### Finding a target substitution energy among point defects in crystals that contain titanium

The aim is to find, among 14 point defects in crystals that contain titanium, one with a substitution energy of 1.70 eV, within 0.20 eV. Candidates are calculated one by one with HSE06 in the unnamed plane-wave code. Previously calculated change in volume per atom for each candidate:

| candidate | crystal structure | defect | change in volume (%) |
|---|---|---|---|
| Ti | P6/mmm | Mn-doped, cell of 36 atoms | -0.60 |
| TiO2 | I4_1/amd | Na-doped, cell of 54 atoms | 3.31 |
| Ti2AlN | P6_3/mmc | Se-doped, cell of 32 atoms | 4.48 |
| Ti2Sn | P6_3/mmc | Nb-doped, cell of 36 atoms | 0.29 |
| TiCoSi | P-62m | Fe-doped, cell of 27 atoms | 0.06 |
| Ti2SbP | P6_3/mmc | Ge-doped, cell of 32 atoms | -1.07 |
| Ti4Co7Ge6 | Im-3m | Ga-doped, cell of 34 atoms | 0.02 |
| TiAg | P4/nmm | Ta-doped, cell of 32 atoms | 0.10 |
| Ti2GaN | P6_3/mmc | Ge-doped, cell of 32 atoms | -0.30 |
| TiSi2 | Fddd | V-doped, cell of 36 atoms | -0.96 |
| TiAl5Ru6 | Cmmm | In-doped, cell of 36 atoms | 1.37 |
| Ti5Si3 | P6_3/mcm | V-doped, cell of 48 atoms | -0.62 |
| TiSi | Pnma | Sb-doped, cell of 32 atoms | 2.88 |
| TiRu | CsCl type | Fe-doped, cell of 32 atoms | -0.59 |

The choice follows a trend seen in earlier results for point defects in crystals that contain titanium: where the change in volume per atom is larger, the substitution energy is mostly higher. Starting with Na-doped TiO2 gives a substitution energy of 9.91 eV. The result exceeds the target. Next is a crystal with a smaller change in volume per atom, Ge-doped Ti2SbP (-1.07 %), which gives 0.53 eV. Linear estimate: change in volume per atom about -0.52 %. Nearest remaining candidate: Fe-doped TiRu, at -0.59 %. Result: 2.13 eV. A linear estimate from the last two results gives a change in volume per atom of about -0.72 %. The closest remaining candidate is V-doped Ti5Si3 (-0.62 %), which yields -0.15 eV. The result falls short of the target. Next is a crystal with a larger change in volume per atom, Mn-doped Ti (-0.60 %), which gives 1.67 eV. It matches the target of 1.70 eV. Search complete after five runs.